Finding a target bulk modulus among crystals that contain strontium

To find which of 8 crystals that contain strontium reaches a bulk modulus of 56 GPa within 1 GPa, the bulk modulus is calculated for one candidate after another with WC in SIESTA.

The table lists the mean nearest-neighbour distance of every candidate, taken from earlier calculations.

| candidate | mean nearest-neighbour distance (Å) |
|---|---|
| SrSn2Pb (P4/mmm) | 3.4503 |
| Sr3PbO (Pm-3m) | 2.7729 |
| SrSe2 (I4/mcm) | 2.7080 |
| SrS2 (I4/mcm) | 2.4503 |
| SrGaCuP2 (I-4m2) | 2.5943 |
| Sr2TiPbO6 (Fm-3m) | 2.1422 |
| SrTe2 (I4/mcm) | 3.0302 |
| SrCaPCl (P4/mmm) | 2.8581 |

For crystals that contain strontium, previous results link a larger mean nearest-neighbour distance to a lower bulk modulus in most cases, which informs the next choice.

The search starts with SrCaPCl, which gives 44 GPa. The result falls short of the target. Next is a crystal with a smaller mean nearest-neighbour distance, SrSe2 (2.7080 Å), which gives 48 GPa. Joining the last two results by a straight line, the target corresponds to a mean nearest-neighbour distance near 2.4078 Å. Next is SrS2, at 2.4503 Å, giving 56 GPa. This crystal meets the criterion, so no further candidates are checked.